We sought the share of Ga replaced by In at which the volume per atom of GaP (wurtzite) reaches 20.75 Å³ within 0.30 Å³, using PBE calculations in VASP. Calculations are available only at the following settings: 0, 33.3, 50, 83.3 and 100 %.

The search started at 83.3 % with a result of 25.42 Å³. As the result lies above the target and a single run does not indicate which way to proceed, we tried 50 %, which gives 23.47 Å³.

A straight line through the last two runs reaches the target at about 4 %. The nearest available setting, 0 %, gives 20.83 Å³. This agrees with the target of 20.75 Å³ within the tolerance, and the search ends after three runs.